Among 17 crystals that contain zirconium, we want one with a mean nearest-neighbour distance of 2.1941 Å, accepting a deviation of up to 0.0300 Å. The candidates are run one by one with PBE in VASP 6.6.1. For each candidate we already know the mean atomic mass, as shown below.

```
candidate           mean atomic mass (u)
Sc4Zr3O12 (R-3)                    33.97
ScZr3GaIn (P3m1)                   83.86
Zr2HfNi3Sn3 (Imm2)                 99.24
Zr2HfS3 (R32)                      76.19
Zr3GeO8 (Pmmm)                     39.52
ZrNiSn (P-62m)                     89.54
ZrTiCoSi2 (I-4m2)                  50.84
Zr3HfC4 (I4/mmm)                   62.53
ZrSiO4 (F222)                      30.55
ZrTi5N6 (C2/m)                     34.55
BaZr2PbO6 (Cm)                     62.30
CaSc2ZrO6 (R3)                     31.72
ZrSi3Ge4 (Pm)                      58.25
Zr2Ni (I4/mcm)                     80.38
ZrHf3TiN5 (Imm2)                   74.46
SrCaZr2O6 (I-42m)                  40.61
Ba2ZrTiS6 (Pmm2)                   60.61
```

Earlier results for crystals that contain zirconium show that those with a higher mean atomic mass mostly have a larger mean nearest-neighbour distance. We use this to guide the choice of candidates.

1. Our first calculation was for Ba2ZrTiS6. Its mean nearest-neighbour distance is 2.6038 Å.
2. Since the value is too high, we picked ZrSiO4, which has a lower mean atomic mass of 30.55 u. The result is 1.7408 Å.
3. From a linear estimate through the last two points, the target corresponds to a mean atomic mass near 46.34 u. The closest candidate left is ZrTiCoSi2, at 50.84 u, which yields 2.4841 Å.
4. Drawing a straight line through the last two results, we expect the target at a mean atomic mass of roughly 42.92 u. SrCaZr2O6, with 40.61 u, is the nearest remaining candidate and gives 2.1909 Å.

That matches the target of 2.1941 Å within the tolerance, and the search ends after four runs.